The goal is to find the pressure at which the density for ZrTiNb4N6 (C2) comes to 7.97 g/cm³, within 0.01 g/cm³. I ran PBEsol calculations in VASP at several settings. For reference, the setup only allows runs at 0, 3, 6 and 9 GPa.

The first setting tried is 0 GPa, which gives 7.83 g/cm³. The value so far is too low. Since pressure raises the density, the next setting to try is 3 GPa, which gave 7.90 g/cm³. The linear estimate from the last two runs is about 6.0 GPa. I used the nearest available setting, 6 GPa, and got 7.97 g/cm³. Good enough, as it's inside the tolerance, and the search ends there.